Locating the biaxial strain in the (0001) plane that yields a desired density for VFeO3 (R3c)

This section locates the biaxial strain in the (0001) plane at which the calculated density of VFeO3 (R3c) equals 5.21 g/cm³, within 0.02 g/cm³. All runs use r2SCAN in VASP. Only the settings -3, -1.5, 0, +1.5 and +3 % are admissible for the calculations.

A first calculation at 0 % returns 5.14 g/cm³. -1.5 % is chosen next because the value is too low and stretching a crystal usually lowers its density. This run gives 5.22 g/cm³. The result is close enough to the target of 5.21 g/cm³, so no further runs are needed. Between the runs, the exact value of 5.21 g/cm³ corresponds to about -1.31 %.